Among 17 crystals that contain silicon, we look for a minimum direct gap of 4.9 eV, with a tolerance of 0.2 eV. The minimum direct gap is calculated with PBE in GPAW 26.7.0, one crystal after another. From earlier calculations, the candidates have the following mean nearest-neighbour distances.

| candidate | structure | mean nearest-neighbour distance (Å) |
|---|---|---|
| SiO2 | P6_322 | 1.630 |
| HfSi3O8 | P2/m | 1.839 |
| ZrSi3O8 | P3 | 1.660 |
| Si2Sn2SO7 | Cm | 1.752 |
| SiGe2 | I-4m2 | 2.444 |
| ZrSi2GeO8 | P2/m | 1.852 |
| Si3Ge | R3 | 2.380 |
| SiGe2SnO8 | P2/m | 1.888 |
| Hf3SiO8 | C2/m | 1.935 |
| CdSi2SnO7 | C2 | 1.738 |
| Si3Ge | Cm | 2.378 |
| SiSnSe4 | P2 | 2.389 |
| Sr2TiSi2O8 | P4bm | 1.797 |
| SiPb2Se4 | P2_1/c | 2.477 |
| ZrHfSi2O8 | I-4m2 | 1.730 |
| Zn2SiGeN4 | Pc | 1.864 |
| NaLiSi2 | Imm2 | 2.535 |

For crystals that contain silicon, earlier results suggest that as the mean nearest-neighbour distance rises, the minimum direct gap tends to fall. That helps in choosing which candidate to try.

For CdSi2SnO7, the first candidate, the minimum direct gap is 2.8 eV. We need a higher value, so we choose SiO2 with its smaller mean nearest-neighbour distance of 1.630 Å. It gives 5.5 eV. From the last two results, a linear estimate suggests a mean nearest-neighbour distance of about 1.654 Å. We take ZrSi3O8, the nearest remaining crystal at 1.660 Å, and get 5.1 eV. This crystal meets the target of 4.9 eV, so the search stops after three runs.